The task is to find which of 10 crystals that contain oxygen has a minimum direct gap of 3.0 eV, to within 0.1 eV. The minimum direct gap is calculated for one candidate at a time with rVV10 in the unnamed code. The following table gives the known mean atomic mass for every candidate.

| candidate | structure | mean atomic mass (u) |
|---|---|---|
| MgZn2Ge3O6 | P3m1 | 39.08 |
| TeH2C10O2F4 | P-1 | 18.83 |
| HfGe3Sn2O9 | P4mm | 51.85 |
| MgGeSn2O4 | Pm | 49.79 |
| H2C4NO | P2_1/c | 10.01 |
| Cd3PbO4 | I4mm | 76.05 |
| SiO2 | fluorite | 20.03 |
| PdPtTe4O10 | P-1 | 60.74 |
| H4CN2O | P-42_1m | 7.51 |
| MgZnSn2O4 | P4/nmm | 48.89 |

Earlier results for crystals that contain oxygen show that those with a higher mean atomic mass mostly have a smaller minimum direct gap. This guides the choice of candidates.

The first candidate is MgZn2Ge3O6, with a minimum direct gap of 0.7 eV. Next comes H4CN2O, chosen for its lower mean atomic mass of 7.51 u because the last result was too low, and it yields 4.7 eV. From the last two results, a linear estimate puts the target at a mean atomic mass of roughly 20.93 u. Among those left, SiO2 is nearest with 20.03 u. It yielded 2.0 eV. The straight line through the two latest results meets the target at a mean atomic mass of about 15.39 u. Among the remaining crystals TeH2C10O2F4, with 18.83 u, is closest, and its result is 2.3 eV. The value falls short of the target. We therefore moved to H2C4NO, whose mean atomic mass is lower at 10.01 u, and obtained 3.0 eV. This crystal meets the requirement, and no further candidates need checking.